Matching a wanted Young's modulus among crystals of two elements

To find a Young's modulus of 259.5 GPa, within 20.0 GPa, among 14 crystals of two elements, we calculate the Young's modulus of single candidates in turn, with r2SCAN in the unnamed code. For each candidate, the table lists the volume per atom from earlier calculations.

| candidate | structure | volume per atom (Å³) |
|---|---|---|
| VN | rock salt | 8.6 |
| MoAs | NiAs type | 16.2 |
| Ge7Sn | Pmn2_1 | 24.3 |
| Ni8W | I4/mmm | 10.9 |
| RhRu3 | P-6m2 | 13.5 |
| GeSn | P2_1 | 25.9 |
| SiSn5 | P-3m1 | 32.6 |
| V2Co | I4/mcm | 12.4 |
| MoO3 | P6/mmm | 14.9 |
| BaO | NiAs type | 20.5 |
| TaC | P6_3/mmc | 13.0 |
| CaLi | CsCl type | 32.1 |
| AlRu | NiAs type | 13.8 |
| GaAs | zinc blende | 22.7 |

Among crystals of two elements, a larger volume per atom has mostly gone together with a lower Young's modulus in earlier results, and this guides our choice.

The search opens with TaC. Its Young's modulus is 171.8 GPa.

The result is below the target. We therefore try VN, with a smaller volume per atom of 8.6 Å³, and obtain 450.3 GPa.

By a straight-line estimate, we want a volume per atom of about 11.6 Å³. The remaining candidate closest to this is Ni8W, at 10.9 Å³, and it gives 259.2 GPa.

This crystal meets the requirement, which completes the search.